Among 17 crystals of space group Pm that contain nitrogen, I searched for the one whose shear modulus is 32 GPa, with a tolerance of 6 GPa. I calculated the shear modulus for each candidate in turn using PET-MAD-S 1.6 in UPET.

The table below lists the formation energy of each candidate, taken from earlier calculations.

| candidate | formation energy (eV/atom) |
|---|---|
| GaIn3N4 | -0.23 |
| GaAs2N3 | 0.23 |
| TaNb4C2N3 | -1.03 |
| AlGa3In4AsN7 | -0.38 |
| GaIn3AsN3 | -0.05 |
| Lu4AlGaIn4N10 | -0.93 |
| Zr5HfN4 | -1.57 |
| Y2Sc3Al2InN8 | -1.57 |
| Al3InAs2N2 | -0.55 |
| Ta8CN7 | -0.87 |
| Ge5SnN8 | -0.08 |
| Hf2TaCN2 | -1.49 |
| ZrHfTi2N2 | -1.40 |
| Al5Ga2InAs6N2 | -0.52 |
| Ta2WCN2 | -0.69 |
| SiC3N4 | 0.20 |
| MgPt3N3F3 | -0.56 |

Among crystals of space group Pm that contain nitrogen, a higher formation energy mostly goes with a lower shear modulus, according to earlier results. This helped me decide which candidate to try. I began the search with Al3InAs2N2 and obtained 49 GPa. To bring the result down, I went to AlGa3In4AsN7, which has a higher formation energy (-0.38 eV/atom). Its result was 68 GPa. Against my expectation, AlGa3In4AsN7 moved the result away from the target. So other things besides the formation energy must play a role, and I carried on. Since the result was above the target, I moved to a higher formation energy and tried GaIn3AsN3 (-0.05 eV/atom), which gave 41 GPa. This was too high, so I chose a crystal with a higher formation energy next: SiC3N4, whose formation energy is 0.20 eV/atom. It gave 211 GPa. The result of SiC3N4 went against the trend I had assumed, which means the formation energy does not explain everything. I continued with the remaining candidates. Because the result was too high, I looked for a higher formation energy and chose GaAs2N3 at 0.23 eV/atom. I got 29 GPa. I took this crystal as the answer, having made five runs.